**Data on Se2C (Pnma): pressure and the resulting minimum direct gap**

The aim is to find the pressure at which the minimum direct gap of Se2C (Pnma) reaches 2.2 eV, to within 0.1 eV. The minimum direct gap is calculated with HSE06+D3 in VASP 6.6.1. Calculations are available only at the following settings: 0, 2, 4 and 8 GPa.

The first setting tried is 0 GPa, and the value there is 3.4 eV. The search proceeds to 2 GPa and obtains 2.7 eV. This follows from the first run, made at the edge of the range, having returned too high a value, which left only one side to explore. A linear estimate based on the last two runs gives about 3.4 GPa. Taking the nearest available setting, 4 GPa, the result is 2.2 eV. The result agrees with the target of 2.2 eV within the tolerance, so the search stops here.